At which thickness of a film with (110) faces does the electron affinity of AlAs (zinc blende) reach 4.615 eV, within 0.030 eV? Calculations with LDA in SIESTA answer this. We take the structures as relaxed with PBE and do not relax them again. We can compute the crystal only at 6.1, 10.1, 14.2 and 18.2 Å.

Starting at 18.2 Å, we get 4.465 eV.

The search starts at an extreme setting, and the value there is too low. That leaves only one direction to go. Setting 14.2 Å comes next and yields 4.569 eV.

The change moved the result toward the target but not all the way. A run at 10.1 Å gives 4.636 eV.

The value falls inside the tolerance around the target, which ends the search after three runs.